How the share of I replaced by Cl sets the mean nearest-neighbour distance of InI (single layer)

Using GPAW with PBE, we search for the share of I replaced by Cl at which the mean nearest-neighbour distance of InI (single layer) comes to 2.908 Å within 0.020 Å. The choice is restricted to the settings 0, 37.5, 50, 75 and 100 %, since runs are possible at these values only.

A first calculation at 50 % yields 3.011 Å. The value is above the target. One run alone cannot tell us the direction, so we try 75 % next and obtain 2.920 Å. That does it. The run at 75 % gives 2.920 Å, which meets the target after two runs.